### Matching a target elastic constant C44 within a set of crystals of space group P4/nmm

We want to find, among 10 crystals of space group P4/nmm, one whose elastic constant C44 is 52.42 GPa to within 3.00 GPa. Each candidate is calculated in turn with PET-OMat-S in UPET 0.3.1.

For each candidate, the mean nearest-neighbour distance is known from earlier work, and the table below summarises it.

```
candidate,mean nearest-neighbour distance (Å)
CoRuAs,2.361
LiAlGe,2.629
NiIrAs,2.387
Cr4AlGa,2.475
ZrAl2Cu,2.732
NbMoN,2.174
ThSbTe,3.240
InBi,3.170
HfBrCl,2.793
TiNbCu,2.708
```

Earlier results for crystals of space group P4/nmm show that those with a larger mean nearest-neighbour distance mostly have a lower elastic constant C44, and this guides which candidate to try next.

The first candidate is Cr4AlGa, and its elastic constant C44 comes out as 93.04 GPa. Because the result is too high, we choose HfBrCl next, whose mean nearest-neighbour distance of 2.793 Å is larger. Its value is 51.90 GPa. With this result the search is complete, as this crystal is the one we set out to find.